Among 11 crystals that contain sulfur, we seek one with a band gap of 3.4 eV to within 0.1 eV, calculating the band gap with G0W0@PBE in VASP for one candidate at a time. Prior to these calculations, all structures were relaxed using PBEsol. The table below lists the previously known mean atomic mass of each candidate.

| candidate | structure | mean atomic mass (u) |
|---|---|---|
| ZnS | P6_3mc | 48.72 |
| CuCSN | R3m | 30.41 |
| MgZnS2 | P-4m2 | 38.45 |
| LaCuSO | P4/nmm | 62.63 |
| Cd2SeS | P-4m2 | 83.96 |
| LaYS3 | P3m1 | 64.80 |
| Mg4Te2SeS | P-42m | 57.93 |
| Li2NbAgS4 | P-42m | 42.86 |
| OsSnS | Pmn2_1 | 113.67 |
| TaCu3Se3S | R3m | 80.07 |
| Cd2SeS | R3m | 83.96 |

Earlier results for crystals that contain sulfur indicate that those with a higher mean atomic mass mostly have a smaller band gap, and this trend guides the choice of candidates.

We begin with MgZnS2, for which the band gap is 4.0 eV. Since the result lies above the target, the next candidate should have a higher mean atomic mass. The choice is ZnS (48.72 u), giving 3.4 eV. The result agrees with 3.4 eV within the tolerance, so this crystal is the one sought.